## Search among crystals that contain copper for a target formation energy

The aim is to find, among 11 crystals that contain copper, one with a formation energy of -0.723 eV/atom, within 0.030 eV/atom. Candidates are calculated one at a time with r2SCAN in the unnamed code. For the candidates, earlier calculations provide the mean nearest-neighbour distance listed here.

```
candidate,mean nearest-neighbour distance (Å)
Ta2Al8NiCu (P4/mmm),2.630
GaNiCu (P3m1),2.465
TaCu3S4 (P-43m),2.325
Cu2Ir (I4/mmm),2.565
Cu3Au3Sn2 (Amm2),2.650
ZrTaCu2 (P-6m2),2.780
TiAl5Cu (P4/mmm),2.559
Al2CuIr (P4/mmm),2.569
Cu2HgSnS4 (I-42m),2.357
Al10Cu3PtRh (Pm),2.512
Ni3Cu3Sb2 (P-4m2),2.655
```

In earlier results for crystals that contain copper, crystals with a larger mean nearest-neighbour distance mostly show a higher formation energy, and the candidates are chosen accordingly. For the first candidate, Al10Cu3PtRh, the result is -0.327 eV/atom. Cu2HgSnS4 follows, as its mean nearest-neighbour distance of 2.357 Å is smaller and the last result was too high. The result is -0.406 eV/atom. Too high. Next comes TaCu3S4, whose mean nearest-neighbour distance is smaller at 2.325 Å, and it gives -0.741 eV/atom. Here the result falls within the tolerance, identifying this crystal as the one looked for.